At which strain along [111] under uniaxial stress does the volume per atom of Al2CoIr (Heusler) reach 12.374 Å³, within 0.010 Å³? This is answered by calculations with PBEsol in VASP. Runs can be carried out at -1, 0, +1 and +2 %, and at no other setting.

The first run, at 0 %, gives 12.444 Å³.

Result so far: too high. Physical basis for the next step: stretching a crystal usually gives it more volume. Next setting: -1 %, giving 12.380 Å³. This agrees with the target of 12.374 Å³ to within the tolerance, which ends the search after two runs.